For LaNbS4 (Cm) we ask which pressure gives a change in volume per atom of −7.084 % within 0.300 %. The answer comes from a series of PBE+D3(BJ) calculations carried out in GPAW 26.7.0. Keep in mind that runs are possible only at 0.5, 1, 1.5 and 2 GPa.

Our first calculation is at 1.5 GPa. It gives −6.382 %. Too high. With only one point we do not yet know which way to move, so we run at 1 GPa and get −2.841 %. Since the result moved away from the target, we try the other side at 2 GPa, which gives −7.183 %. With this, we are within the tolerance of the target, and no further runs are needed. Interpolated between the runs, exactly −7.084 % corresponds to about 1.938 GPa.